### Finding the biaxial strain in the (0001) plane that gives Y3Sc3InN7 (R3m) a chosen volume per atom

We look for the biaxial strain in the (0001) plane at which Y3Sc3InN7 (R3m) has a volume per atom of 12.57 Å³, within 0.03 Å³, using PBEsol in VASP. The set of possible settings is limited to -1.5, -0.75, 0, +0.75 and +1.5 %.

Starting at 0 %, we get 12.70 Å³. The value so far is too high. Since stretching a crystal usually gives it more volume, the next run uses -0.75 %, which gives 12.56 Å³. The result lies within the tolerance, and the search is done after two runs.